At which biaxial strain in the (010) plane does the density of AlIn3Sb4 (Cm) reach 5.13 g/cm³, to within 0.01 g/cm³? Calculations with PET-OMat-S+D3(BJ) in UPET are used to find out. Calculations can be run only at the following settings: 0, +1, +2 and +3 %.

Starting at +1 %, we obtain 5.26 g/cm³.

The current value is too high. It is known that stretching a crystal usually lowers its density, so the appropriate next step is +3 %, for which the value is 5.13 g/cm³.

The result falls within the tolerance, so no further runs are needed. In all, two runs were made.